### Locating the thickness of a film with (11-20) faces at which GaInN2 (P3m1) reached the desired mean nearest-neighbour distance

For GaInN2 (P3m1), the aim was to find the thickness of a film with (11-20) faces at which the mean nearest-neighbour distance came to 1.9598 Å, to within 0.0005 Å. This was done by calculations with PBE, using VASP. Calculations could be performed at 5.1, 6.8, 8.5 and 10.2 Å, and at these settings alone.

The first run, at 10.2 Å, gave 1.9809 Å. The first run used the extreme setting at one end of the available range, and its value was already too high. Only settings on one side of it could therefore bring the value down, and the next run used 6.8 Å, which gave 1.9614 Å. The last step had gone the right way but not far enough, so the next run went further, to 5.1 Å, and gave 1.9601 Å. This result met the target of 1.9598 Å within the tolerance, which ended the search after three runs.